Finding the biaxial strain in the (001) plane at which Ba3ZrSn2O9 (Cmmm) reaches a target mean nearest-neighbour distance

We sought the biaxial strain in the (001) plane at which the mean nearest-neighbour distance of Ba3ZrSn2O9 (Cmmm) reaches 2.2545 Å, within 0.0020 Å, using PBE calculations in VASP. Only the settings -2.25, -1.5, -0.75 and 0 % are accessible in the present set of runs.

At -1.5 %, the initial calculation yields 2.2430 Å. At this stage the result was too low. It is known that stretching a crystal usually moves its atoms apart, so 0 % was chosen next, giving 2.2660 Å. At -0.75 %, the setting closest to the linear estimate of -0.75 %, the result is 2.2545 Å. Since this result is within the tolerance, no further runs were needed. In total, the search took three runs.